Solution: the pressure needed for a given lattice parameter a of Si3Ge5 (P3m1)

Problem: find the pressure for which the lattice parameter a of Si3Ge5 (P3m1) is 3.9796 Å, within 0.0020 Å. Method: calculations with PBE, carried out in CP2K. The available settings are 0, 0.5, 1, 1.5 and 2 GPa, and no other values can be run.

We start at 0 GPa. The result is 3.9877 Å. The value so far is too high. Since pressure usually shortens the lattice parameters, the next setting to try is 0.5 GPa, which gives 3.9782 Å.

This meets the target of 3.9796 Å within the tolerance, and the search ends. An interpolation between the runs places exactly 3.9796 Å at about 0.426 GPa.